Objective: find the biaxial strain in the (11-20) plane at which the mean nearest-neighbour distance of ReWSe2S2 (P-6m2) reaches 2.4597 Å within 0.0007 Å. Each run is a PBE+D3(BJ) calculation in GPAW. Runs are available only at the following settings: -1.6, -0.8, 0, +0.8 and +1.6 %.

Run 1, at -0.8 %: 2.4660 Å. As stretching a crystal usually moves its atoms apart, a value that is too high indicates on which side to continue. The next run uses -1.6 % and yields 2.4598 Å. At -1.6 %, with 2.4598 Å, the condition is fulfilled, and the search ends after two runs.